The strain along [110] under uniaxial stress required for the transverse strain of Ga4AsP3 (P-43m) to reach 0.63 %, within a tolerance of 0.06 %, is located by a series of GFN1-xTB runs in tblite. Calculations were restricted to -2.4, -1.2, +1.2 and +2.4 %.

A value of 0.31 % results from the initial calculation at -1.2 %.

The value obtained so far was too low. Since a crystal that is stretched in one direction usually shrinks across it, the search was moved to -2.4 %, where 0.61 % was obtained. The tolerance is therefore satisfied, and the search was completed after two runs.